The aim was to find, among 13 crystals that contain titanium, a crystal with a density of states near the Fermi level of 0.25 states/eV per atom within 0.04 states/eV per atom. Calculations used WC in FLEUR, one candidate after another. Before these calculations, the structures were relaxed with r2SCAN. The known mean atomic mass of every candidate is listed below.

```
candidate,mean atomic mass (u)
TiTaW2 (Pmmm),149
TiAlPt2 (P4/mmm),116
TiSe2 (I4_1/amd),69
Ti2TaNbSi4 (Pmm2),60
Ti2PtSi2 (P4/mbm),69
Ti5Ir3 (P4/mmm),102
Ti2Ta2Cu5Ag (P4mm),88
Ti2W3 (Fmmm),129
TiS2 (I4_1/amd),37
TiB (Cmcm),29
TiNb4Ru5 (P4/mmm),92
Ti2TaSi2 (P4/mbm),67
TiAl6W (Cmmm),49
```

For crystals that contain titanium, earlier results show that the density of states near the Fermi level is mostly higher where the mean atomic mass is higher. The search made use of this.

1. The first candidate is TiNb4Ru5. Its density of states near the Fermi level is 1.04 states/eV per atom.
2. The result exceeds the target. TiS2, with its lower mean atomic mass of 37 u, gives 0.17 states/eV per atom.
3. A straight line through the last two results points to a mean atomic mass near 42 u. The nearest candidate left is TiAl6W (49 u), and it gives 0.24 states/eV per atom.

Its value matches 0.25 states/eV per atom within the tolerance, so this crystal is the one we looked for.